We look for a basal-plane phonon-limited resistivity at 300 K of 10 μΩ cm, within 1 μΩ cm, among 12 crystals of the CdI2 type, calculating one candidate at a time with PBEsol in the unnamed plane-wave code. The table below lists the Drude plasma energy of every candidate, taken from earlier calculations.

| candidate | Drude plasma energy (eV) |
|---|---|
| Ti2C | 3.37 |
| CaSi2 | 3.36 |
| Hf2C | 3.83 |
| SrSi2 | 3.46 |
| TaMo2 | 7.67 |
| Hf2N | 4.21 |
| Zr2C | 3.22 |
| Ag2Pt | 7.03 |
| Cu2Ir | 6.65 |
| IrRu2 | 9.30 |
| Ta2Nb | 7.17 |
| Ag2F | 4.71 |

For crystals of the CdI2 type, earlier results suggest that the basal-plane phonon-limited resistivity at 300 K is mostly lower when the Drude plasma energy is higher. We let this guide the search. The first candidate is Hf2C, with a basal-plane phonon-limited resistivity at 300 K of 19 μΩ cm. That is too high, so the next crystal should have a higher Drude plasma energy: Ag2F, with 4.71 eV. It gives 10 μΩ cm. That matches 10 μΩ cm closely enough, and we have found our crystal.